This search goes through 11 crystals of space group P2/m that contain sulfur to find a longitudinal speed of sound of 4.2 km/s, within 0.1 km/s. We calculate the longitudinal speed of sound with PET-OMat-S in UPET for one crystal at a time.

For every candidate, we already know the mean atomic mass, listed here:

| candidate | mean atomic mass (u) |
|---|---|
| TaFeS2O2 | 55.5 |
| Sn4Te2SeS | 105.1 |
| NaNbCrS4 | 42.3 |
| Ge4Te2SeS | 82.1 |
| PdPtTe2S2 | 103.5 |
| Pb4Te2SeS | 149.4 |
| VPdTe2S2 | 79.4 |
| Pb3SeS2 | 127.4 |
| Pb4TeSeS2 | 137.4 |
| ZrPdTe2S2 | 86.2 |
| NaCrTeS4 | 47.3 |

To choose among the candidates, the search uses what earlier results show for crystals of space group P2/m that contain sulfur, namely that a higher mean atomic mass mostly comes with a lower longitudinal speed of sound. The first candidate, PdPtTe2S2, gives 3.2 km/s. The result lies below the target. We therefore turn to NaCrTeS4, whose mean atomic mass of 47.3 u is lower, and obtain 4.2 km/s. This value meets the target of 4.2 km/s, so the search has found its crystal.